Worked exercise: from a list of 11 crystals of space group P6_3/mmc, identify one with a shear modulus of 51 GPa, give or take 5 GPa. The calculations use PBEsol in VASP and are done one by one.

We begin with the mean nearest-neighbour distance of each candidate, known from previous calculations and set out below.

```
candidate  mean nearest-neighbour distance (Å)
K3Mo2IO7                                 2.138
Li2MgGa                                  2.668
Ti3InN2                                  2.214
Nb2Al3Pt                                 2.611
HfC                                      2.203
Ti3AlN2                                  2.186
TiMoN2                                   2.135
NaHgSb                                   3.004
SrAl2P2                                  2.558
Ti3GaN2                                  2.177
Li2CuSb                                  2.631
```

We are guided by earlier results for crystals of space group P6_3/mmc: within this group, a larger mean nearest-neighbour distance mostly goes with a lower shear modulus. We begin with TiMoN2, and its shear modulus is found to be 211 GPa. That is too high, so we turn to a crystal with a larger mean nearest-neighbour distance: NaHgSb, whose mean nearest-neighbour distance is 3.004 Å. It gives 13 GPa. The result is below the target. The next candidate should have a smaller mean nearest-neighbour distance, and Li2MgGa, at 2.668 Å, gives 13 GPa. Too low, so a smaller mean nearest-neighbour distance is wanted. We take SrAl2P2 (2.558 Å), which yields 45 GPa. To bring the value up, we move to Ti3InN2, whose mean nearest-neighbour distance of 2.214 Å is smaller. Its result is 120 GPa. The search closes without a result. Both the rule used to choose candidates and the values computed so far point to a mean nearest-neighbour distance in the interval from 2.214 Å to 2.558 Å, and no candidate left untested lies in it. Of the crystals examined, SrAl2P2 came closest, at 45 GPa.